I want the biaxial strain in the (0001) plane at which Zn4TeSe2S (P3m1) has a strain normal to the plane of 1.7 %, to within 0.2 %. The runs are Stillinger-Weber calculations in LAMMPS. Runs are possible at -2, -1, +1 and +2 % only, so I have to work with those points.

Starting point: +2 %, giving −1.7 %. A crystal that is stretched in a plane usually gets thinner across it. With the current value too low, that points me to −1 %, and the run there gives 0.9 %.

The linear estimate from the last two runs is about −1.9 %. Nearest setting available: −2 %. Result: 1.8 %. The run at −2 % gives 1.8 %, which meets the target. I stop here after three runs.